## Which of the films with (100) faces that contain oxygen has the wanted electron affinity?

The question here is which of 14 films with (100) faces that contain oxygen reaches an electron affinity of 4.9 eV, give or take 0.1 eV. We calculated the electron affinity one candidate at a time, using PBEsol in VASP. Earlier calculations give us the band gap of each candidate, listed in the following table.

```
candidate        crystal structure                     film  band gap (eV)
KIO3(100)                   P2_1/m                    8.3 Å            3.5
BaSrZr2O6(100)               I-42m                    5.8 Å            3.7
TaAlO4(100)                   C2/m                    5.8 Å            4.4
SnPbOF2(100)                  Pmmn                   11.9 Å            2.4
HfCdAs2O8(100)               I-4m2                    6.9 Å            2.7
GaInO3(100)                      –  13 Å, In at the surface            1.8
AlIn2Cu3O6(100)               C2/m                   10.1 Å            0.4
BaCO3(100)                    C2/m                   13.5 Å            3.9
ZrSeO(100)                  P4/nmm                    3.6 Å            1.3
BaSrHf2O6(100)               I-42m                    8.7 Å            3.6
Bi2Se2O(100)                P4/nmm                    8.1 Å            0.8
TiSiO4(100)                   Cmmm                   15.6 Å            0.9
BSbO4(100)                     I-4                   12.0 Å            2.3
AlInO3(100)                   C2/m                    6.3 Å            2.6
```

Our choice was guided by earlier results for films with (100) faces that contain oxygen, where those with a larger band gap mostly have a smaller electron affinity.

First we calculated KIO3(100): 2.8 eV.

This is lower than we want, so we went to GaInO3(100), whose band gap of 1.8 eV is smaller. We get 4.9 eV.

So this is the crystal we were looking for.